We search for the biaxial strain in its plane that brings the mean nearest-neighbour distance of ZnO (single layer) to 2.05 Å. The tolerance is 0.01 Å. All runs use r2SCAN in VASP 6.6.1. Runs are possible only at 0, +0.75, +1.5 and +3 %.

We start at 0 %. The result is 1.99 Å. The current value is too low. The next setting follows from physics, because stretching a crystal usually moves its atoms apart. We choose +0.75 %. It yields 2.01 Å. The direction was right, the step too short. So we continue to +1.5 %. The result is 2.02 Å. The last two runs, joined by a straight line, hit the target near +3.75 %. The closest available setting is +3 %, which gives 2.05 Å. The result lies within the tolerance. No further runs are needed.